Here the task is to find the strain along [001] under uniaxial stress that brings the volume per atom of AlNi (CsCl type) to 11.807 Å³, with a tolerance of 0.006 Å³. The runs are done with PBEsol in VASP. Runs are possible at 0, +1.2, +2.4 and +3.6 %, and at no other settings.

To start, I take 0 % and get 11.720 Å³. Since the value is too low and stretching a crystal usually gives it more volume, I shift to +2.4 %. The result there is 11.793 Å³. The last step went the right way but not far enough, so I go on to +3.6 %. This gives 11.823 Å³. The search stops here without success. The results for +2.4 % and +3.6 % enclose 11.807 Å³, but both fall outside the tolerance. Of the two, +2.4 % comes closest with 11.793 Å³. A linear estimate between them gives about +3.0 %.